Which pressure gives Rh (fcc) the density of states near the Fermi level we want

Using PBE in FLEUR, we look for the pressure at which Rh (fcc) reaches a density of states near the Fermi level of 1.23 states/eV per atom, allowing 0.01 states/eV per atom either way. The structures used here come from an earlier relaxation with PBEsol. Runs can only be done at the following settings: 0, 5, 10 and 15 GPa.

At 0 GPa, the first calculation gives 1.27 states/eV per atom.

With the first run at one end of the range and its value too high, the remaining choices all lie on one side. Running 5 GPa gives 1.23 states/eV per atom. With that, the result is inside the tolerance and no further runs are needed.